For TaW2Mo2C5 (P3m1) we are looking for the shear strain between [0001] and [1-100] that gives a mean nearest-neighbour distance of 2.1458 Å, with a tolerance of 0.0020 Å. The calculations use PET-OMAD-S in UPET 0.3.1. Keep in mind that runs are possible only at 0, +1.5, +3 and +4.5 %, and at no other setting.

First we try +3 %. The result is 2.1589 Å. That is too high, and from one run we can't tell which way to go. So we try 0 % as well, which gives 2.1825 Å. The linear estimate from the last two runs is about +4.7 %. We take +4.5 %, the nearest setting we have, which gives 2.1467 Å. This is close enough to 2.1458 Å, and we can stop after three runs.